This section looks for the biaxial strain in the (001) plane that gives Sr2MgCd3Bi2Sb2 (Cm) a density of 6.25 g/cm³, within 0.01 g/cm³. All runs use HSE06 in the unnamed plane-wave code. Calculations are available only at -1.6, -0.8, 0, +0.8 and +1.6 %.

At −1.6 %, the first run gives 6.43 g/cm³.

A result that is too high calls for a change of setting. The change is chosen because stretching a crystal usually lowers its density. 0 % is taken next. It yields 6.31 g/cm³.

By a straight line through the last two results, the target lies at about +0.80 %. Of the available settings, +0.8 % is nearest. It yields 6.25 g/cm³.

This value is close enough to the target. The search is complete.